### Choice of pressure for a target minimum direct gap of KClO4 (F-43m)

For KClO4 (F-43m), the pressure giving a minimum direct gap of 7.363 eV (within 0.020 eV) is determined by HSE06@PBE calculations in GPAW 26.7.0. Before the calculations, each structure was relaxed with PBE. Runs can be made at 0, 1.5, 3 and 4.5 GPa and at no other settings.

The run at 3 GPa comes first and gives 7.294 eV. The value is too low. With a single run the direction is unclear, so a second run is made at 1.5 GPa. It gives 7.180 eV. A straight line through the last two runs reaches the target at about 3.9 GPa. The nearest available setting, 4.5 GPa, gives 7.377 eV. This is within tolerance of the target, 7.363 eV, and the search ends after three runs.